Calculations with PBE+D3(BJ) in VASP 6.6.1 determine at which strain along [1-100] under uniaxial stress the uniaxial stress of PtS2 (CdI2 type) reaches 3.01 GPa, to within 0.30 GPa. Only the settings -1.6, -0.8, +0.8 and +1.6 % can be computed.

The first run, at +0.8 %, gives 1.39 GPa.
It is known that more stretching needs more tensile stress. The value so far is too low, so the search continues with +1.6 %, which yields 2.81 GPa.
The result lies close enough to 3.01 GPa, within the tolerance, and the search is complete.